**What pressure gives GaAs (wurtzite) the minimum optical phonon frequency we are after**

To find the pressure at which GaAs (wurtzite) has a minimum optical phonon frequency of 46.88 cm⁻¹ (within 0.40 cm⁻¹), I did a series of PBE runs with GPAW. Bear in mind that the only settings available for runs are 0, 1.5, 3, 4.5 and 6 GPa.

I started at 0 GPa, which gave 54.92 cm⁻¹. The first run used a setting at one end of the range, and its result was too high. That leaves only the settings on one side, so I tried 3 GPa next, which gave 51.15 cm⁻¹. Drawing a straight line through the last two results gives about 6.4 GPa for the target. The closest setting I could use was 6 GPa, and there the result was 46.70 cm⁻¹. That falls within the tolerance, so no further runs were needed.